Runs with PBE in the unnamed code are used to find the share of S replaced by Se at which LiSbS2 (P2_1/m) reaches a lattice parameter a of 5.8079 Å. A deviation of up to 0.0100 Å is accepted. Calculations are available only at 0, 25, 50, 75 and 100 %.

The starting point is 25 %. There the value is 5.6984 Å.

The value so far is below the target. The direction of change is not yet known. A second run at 50 % gives 5.7496 Å.

A straight line through the last two runs reaches the target at about 78 %. The nearest available setting is 75 %. It gives 5.7762 Å.

The change was in the right direction but too small. So the search moves on to 100 %. The value there is 5.8101 Å.

The target of 5.8079 Å is reached within the tolerance. The search ends after four runs.